## Finding the right share of O replaced by Se for the gap between filled and empty levels of SiO2 (Ibam)

We looked for the share of O replaced by Se that brings the gap between filled and empty levels of SiO2 (Ibam) to 5.274 eV, with a tolerance of 0.070 eV, using HSE06 in the unnamed plane-wave code. Only the settings 0, 2.08, 4.17 and 8.33 % were possible for the runs.

We started at 0 % and got 7.517 eV. The value from the first run, at the extreme setting, was too high. With only one direction left to go, we moved on to 2.08 %. This run gave 5.462 eV. The last step went the right way but not far enough, so we went on to 4.17 %. It gives 5.438 eV. Since the last step helped but did not reach the target, we continued to 8.33 %, which gives 5.256 eV. That lies within the tolerance of the target, so no more runs are needed. Interpolated from our runs, the setting for exactly 5.274 eV is about 7.92 %.